## Setting the band gap of KLiI2O8 (R-3m) through the pressure

For KLiI2O8 (R-3m), a band gap of 1.88 eV is wanted, within 0.02 eV. The pressure that gives it is found from PBEsol calculations in VASP 6.6.1. Available settings: 0, 2.5, 5 and 7.5 GPa. No other settings can be run.

First, 0 GPa is tried. It gives 2.04 eV. Too high a value was returned by the first run. That run had been made at an extreme setting. For this reason the remaining candidates all lie on one side, and 5 GPa is taken next. The result is 1.76 eV. A straight line through the last two runs reaches the target at about 2.9 GPa. The nearest available setting is 2.5 GPa. It gives 1.87 eV. This lies within the tolerance of the target. The search is finished after three runs.

The table below lists each run from the text above. The order is that in which the runs were made.

```
pressure (GPa)  band gap (eV)
0                        2.04
5                        1.76
2.5                      1.87
```